Candidates are taken from 11 crystals that contain iodine and calculated one by one with GPAW at the PBE level, until one has an effective hole mass within 0.07 mₑ of 1.50 mₑ.

The band gap of each candidate is known from earlier calculations:

| candidate | structure | band gap (eV) |
|---|---|---|
| Cs2IF | R-3m | 3.580 |
| Ca4TeCI2 | C2/m | 0.916 |
| Tl2ICl | P4/mmm | 1.932 |
| RbGeIBr2 | P4/mmm | 0.426 |
| Cs2SnPbI5Cl | Pmmm | 0.989 |
| Rb2Au2I3Cl3 | Fmm2 | 0.553 |
| Cs2Sn2I3Cl3 | Pmmm | 0.319 |
| KI | CsCl type | 3.273 |
| KMnI3 | P6_3/mmc | 1.726 |
| CsRbLi4I6 | C2/m | 3.626 |
| Cs4Sn3PbI12 | Pm | 2.092 |

Trend used for selection, valid for crystals that contain iodine: a larger band gap usually goes with a larger effective hole mass, according to earlier results.

For Tl2ICl, the first candidate, the calculation gives 0.36 mₑ. The result falls short of the target. The next choice, Cs2IF, has a larger band gap of 3.580 eV and gives 1.53 mₑ. This crystal fits the search, which ends after two runs.